### Pressure needed for a given band gap in SrSiO3 (cubic perovskite)

Runs with PBEsol in Elk are used to find the pressure at which SrSiO3 (cubic perovskite) reaches a band gap of 3.72 eV. A deviation of up to 0.04 eV is accepted. All structures come from an earlier relaxation with r2SCAN. Runs are possible only at 0, 5, 10 and 15 GPa.

At 0 GPa, the first run yields 2.88 eV.

The first run at an extreme setting gave a value that was too low. This leaves settings on one side only. We therefore try 5 GPa. The result is 3.19 eV.

A straight line through the last two runs reaches the target at about 13.5 GPa. The nearest available setting is 15 GPa. It gives 3.74 eV.

This falls within the tolerance of the target value, 3.72 eV. The search ends after three runs.